Selection from films with (101) faces that contain arsenic by maximum atomic spin moment

Using VASP 6.6.1 with PBEsol, the maximum atomic spin moment was computed candidate by candidate to find which of 10 films with (101) faces that contain arsenic comes to 0.811 μB within 0.100 μB. Earlier calculations provide the mean nearest-neighbour distance of each candidate, as given in the table below.

| candidate | crystal structure | film | mean nearest-neighbour distance (Å) |
|---|---|---|---|
| CaCo2As2(101) | – | 7 Å, As at the surface | 2.37 |
| RbFe2As2(101) | I4/mmm | 10.7 Å | 2.51 |
| CsFe2As2(101) | I4/mmm | 10.8 Å | 2.53 |
| EuCo2As2(101) | I4/mmm | 11.1 Å | 2.39 |
| LaCo2As2(101) | I4/mmm | 3.7 Å | 2.37 |
| BaFe2As2(101) | I4/mmm | 3.7 Å | 2.51 |
| KFe2As2(101) | I4/mmm | 7.1 Å | 2.49 |
| BaCr2As2(101) | I4/mmm | 3.8 Å | 2.57 |
| SrFe2As2(101) | I4/mmm | 11.1 Å | 2.44 |
| SrCo2As2(101) | I4/mmm | 3.7 Å | 2.41 |

In earlier results for films with (101) faces that contain arsenic, a larger mean nearest-neighbour distance usually came with a larger maximum atomic spin moment. Candidates were selected with this in mind. The first candidate is CaCo2As2(101), with a calculated maximum atomic spin moment of 0.000 μB. Since the value is below the target, the next choice is SrCo2As2(101), whose mean nearest-neighbour distance is larger at 2.41 Å. The result is 0.837 μB. This crystal is therefore the one sought, and the search ends here.